Target: a band gap of 0.48 eV for Cu3BiS3 (R-3), within 0.01 eV. Setting varied: biaxial strain in the (0001) plane. Method: PBEsol in VASP. For this question, the choice is limited to -1.6, -0.8, 0, +0.8 and +1.6 %, since those are the only settings at which runs are possible.

We start at -1.6 %. This gives 0.75 eV.

Starting from an extreme setting, the first result was too high. Settings on that side are exhausted by definition, so we move inward to -0.8 %. The result there is 0.70 eV.

The last change helped but fell short. Pushing on to 0 % yields 0.63 eV.

The last two runs suggest, by a straight line, a setting of about +1.71 %. At +1.6 %, the closest available, the result is 0.48 eV.

This falls inside the tolerance, so no further runs are needed. In total the search took four runs.